## Screening crystals of space group I4_1/amd that contain oxygen for a target maximum atomic spin moment

Calculations with PBEsol in VASP were made one candidate at a time to find which of 11 crystals of space group I4_1/amd that contain oxygen had a maximum atomic spin moment of 3.53 μB, with a tolerance of 0.10 μB. Earlier calculations had already given the volume per atom for every candidate. These values are collected below.

| candidate | volume per atom (Å³) |
|---|---|
| Mn3O4 | 11.09 |
| CdFe2O4 | 11.58 |
| Fe2PO5 | 11.06 |
| V2ZnO4 | 10.25 |
| Fe2AsO5 | 12.06 |
| Fe2NO5 | 9.86 |
| EuVO4 | 13.82 |
| CaFe2O4 | 11.76 |
| Cu2SiO4 | 10.60 |
| CdNi2O4 | 10.77 |
| Fe2SbO5 | 13.38 |

The selection was guided by earlier results for crystals of space group I4_1/amd that contain oxygen, in which the maximum atomic spin moment was mostly larger where the volume per atom was larger. For CdNi2O4, the first candidate, the maximum atomic spin moment was 0.72 μB. Since the result was too low, the search moved to Fe2SbO5, a crystal with a larger volume per atom of 13.38 Å³. Its value was 3.69 μB. Too high a value led to Fe2AsO5, whose volume per atom of 12.06 Å³ was smaller. The calculation gave 3.70 μB. The result for Fe2AsO5 moved away from the target, against the rule of thumb, so the volume per atom was not all that counted. The search went on. As the value was above the target, CaFe2O4 was calculated next, having a smaller volume per atom, 11.76 Å³. It gave 3.56 μB. The crystal examined last was accordingly the one being looked for.